The task is to find the pressure that brings the volume per atom of FePd (P4/mmm) to 13.09 Å³, within 0.04 Å³. Each run is an MEAM calculation in LAMMPS. Runs are available only at 0, 2.5, 5, 7.5 and 10 GPa.

We begin at 0 GPa. The result is 13.65 Å³.

At this point the value is too high. A known fact helps here: pressure lowers the volume per atom. It points the search toward 5 GPa. The value for 5 GPa is 13.25 Å³.

A straight line through the last two runs reaches the target at about 7.0 GPa. The nearest available setting is 7.5 GPa. It gives 13.07 Å³.

The result is close enough to 13.09 Å³. The search is complete after three runs.

Here is the full list of runs, in the order in which they were made.

```
pressure (GPa)  volume per atom (Å³)
0                              13.65
5                              13.25
7.5                            13.07
```